## Strain along [001] under uniaxial stress as a control on the mean nearest-neighbour distance of Sr2RuSnO6 (C2/m)

At which strain along [001] under uniaxial stress does the mean nearest-neighbour distance of Sr2RuSnO6 (C2/m) reach 2.1357 Å, within 0.0006 Å? I answer this question with calculations using SevenNet-l3i5 in SevenNet 0.13.0. The available data are limited to the settings 0, +1, +2 and +3 %.

The run at +3 %, with which I began, gives 2.1397 Å. It is known that stretching a crystal usually moves its atoms apart. With the current value too high, this points me towards +1 %, where the result is 2.1316 Å. A straight line through the last two runs reaches the target at about +2.0 %. The nearest available setting is +2 %, and there I obtain 2.1354 Å. With this result inside the tolerance, no further runs are needed. The search took three runs.